Choice of share of Ni replaced by Cu for a target distance to the site's neighbours in Co3Ni4Pt (P4/mmm)

Problem: at which share of Ni replaced by Cu does the distance to the site's neighbours of Co3Ni4Pt (P4/mmm) reach 2.5553 Å, within 0.0020 Å? Calculations with EAM in LAMMPS 22 Jul 2025 answer this. The set of settings for which results can be obtained is limited to 0, 6.25, 12.5 and 25 %.

The first run, at 25 %, gives 2.5749 Å. The first run lies at a limit of the range, and its result is too high. Only one direction is left. The run at 12.5 % gives 2.5593 Å. Right direction, too short a step. The next run, at 0 %, gives 2.5443 Å. The linear estimate from the last two runs is about 9.2 %. The next run is at the nearest setting, 6.25 %, and gives 2.5549 Å. The deviation from the target 2.5553 Å is within the tolerance. The search ends here.